# Matching the basal-plane product of resistivity and mean free path of CsO2 (I4/mmm) to a target through the pressure

Using VASP and PBE, we sought the pressure at which the basal-plane product of resistivity and mean free path of CsO2 (I4/mmm) comes to 23.485 ×10⁻¹⁶ Ω m², with a tolerance of 0.100 ×10⁻¹⁶ Ω m². We can run at 0, 0.5, 1, 1.5 and 2 GPa and at no other setting.

Starting at 1.5 GPa, we obtain 23.180 ×10⁻¹⁶ Ω m².

This falls short of the target, but a single run cannot show the direction. At 1 GPa, the second run yields 23.518 ×10⁻¹⁶ Ω m².

That matches 23.485 ×10⁻¹⁶ Ω m² within tolerance, so the search stops here, after two runs.